**Screening films with (100) faces for their ionisation energy**

Using SCAN in VASP, we calculate the ionisation energy of 10 films with (100) faces one by one until a value of 4.5 eV, within 0.1 eV, is found. The crystal structures used here had been relaxed beforehand with PBEsol. For each candidate, the band gap is already known from earlier calculations, and we list it below.

```
candidate         crystal structure                    film  band gap (eV)
KIO3(100)                    P2_1/m                   8.3 Å          3.825
Al2Ga2InP5(100)                Imm2                   7.8 Å          1.357
Si5Ge(100)                     Imm2         7.8 Å, H-capped          1.445
In3As2P(100)                   Imm2                   8.5 Å          1.246
GaPO4(100)                      I-4                   7.4 Å          3.669
LaGaO3(100)                       –   8 Å, O at the surface          3.146
Al3Sb2P(100)                 Cmc2_1                  12.5 Å          1.437
Mg4ZnO5(100)                   C2/m                   4.3 Å          0.765
La3Ga3Se2O7(100)                  –  8 Å, Se at the surface          1.481
Zr3S2O4(100)                      –   8 Å, S at the surface          1.683
```

We know from earlier results that, within films with (100) faces, a larger band gap usually comes with a higher ionisation energy, and we let this guide the choice. Starting with Si5Ge(100), we obtain an ionisation energy of 4.9 eV. Too high. Following the rule of thumb, we move to a smaller band gap and calculate In3As2P(100) (1.246 eV), which gives 5.2 eV. Here the rule of thumb fails, since In3As2P(100) lies further from the target than before. Other factors besides the band gap play a part, and the search continues. We are above the target, so a crystal with a smaller band gap comes next. For Mg4ZnO5(100), with 0.765 eV, the value is 4.5 eV. This is close enough to the target of 4.5 eV, so this is the crystal we set out to find.